Adjusting strain along [001] under uniaxial stress to reach a set volume per atom for TiRu2Mo (P4/mmm)

For TiRu2Mo (P4/mmm), the strain along [001] under uniaxial stress that gives a volume per atom of 14.753 Å³, within 0.006 Å³, is sought here with PBE in GPAW. The accessible settings are limited to 0, +1, +2 and +3 %, and no intermediate values can be run.

At 0 %, the first run gives 14.715 Å³. So far the result is too low, and stretching a crystal usually gives it more volume. This points to +2 % as the next setting, which yields 14.799 Å³.

The last two runs, joined by a straight line, put the target near +0.9 %. +1 % is the closest available setting and gives 14.757 Å³. That result lies within the tolerance, so the search stops here after three runs.